For Si7Ge (Amm2), the aim is to find the pressure at which the lattice parameter c becomes 10.7498 Å, within 0.0100 Å. This was done with PBEsol, using VASP. I should say that runs are possible at 0, 1.5, 3, 4.5 and 6 GPa and at nothing in between.

The first run was at 0 GPa, with a result of 10.9126 Å. Up to now the value is too high. It is known that pressure usually shortens the lattice parameters. Following that, the search moves on to 1.5 GPa, where the result is 10.8541 Å. Drawing a straight line through the last two results puts the target at roughly 4.2 GPa. The closest setting I could use was 4.5 GPa, and it gave 10.7487 Å. This result is close enough to 10.7498 Å, so no further runs are needed. The search took three runs in total.